Here the density of MgZnO2 (R-3m) should come out at 4.943 g/cm³, within 0.008 g/cm³. The unknown is the biaxial strain in the (0001) plane. We search for it with MACE-MPA-0 runs in MACE. Runs are only possible at 0, +0.8, +1.6 and +2.4 %.

We start at +0.8 %. The result is 5.046 g/cm³. The current value is too high. It is known that stretching a crystal usually lowers its density. This points towards +2.4 %, which gives 4.938 g/cm³. That lies within the tolerance. The search is complete after two runs. For a more precise answer, interpolate between the runs. Exactly 4.943 g/cm³ corresponds to about +2.326 %.